The question considered here is the uniaxial strain along z at which Al (fcc) attains an energy above the undeformed crystal of 4.6 meV/atom, with a tolerance of 0.3 meV/atom. Calculations with r2SCAN, carried out in the unnamed code, are used to answer it. Calculations are available only at -3, -2.5, -2, -1.5, -1 and -0.5 %.

At -0.5 %, the starting point, the calculation gives 0.2 meV/atom.

The energy rises as the crystal is deformed further, as is known. As the value so far is too low, the search continues with -2 %, which produces 2.8 meV/atom.

The change was in the right direction, though insufficient. Continuing further, a run at -2.5 % gives 4.5 meV/atom.

This lies within the tolerance, and no further runs are required.